At which strain along [001] under uniaxial stress does the density of LaB6 (Pm-3m) come to 4.815 g/cm³, within 0.007 g/cm³? Calculations with PBEsol in Quantum ESPRESSO are used to answer this. Calculations are available only at the following settings: -1.5, -0.75, 0, +0.75 and +1.5 %.

At 0 %, the first run yields 4.798 g/cm³. It is known that stretching a crystal usually lowers its density. As the value was too low, the search moved to -0.75 %, and the result was 4.831 g/cm³. Neither -0.75 % nor 0 % gives a result within the tolerance of the target value, although the target of 4.815 g/cm³ lies between their results and no setting lies between them. The best available result is 4.831 g/cm³, at -0.75 %. By linear interpolation, the target would be reached near -0.39 %.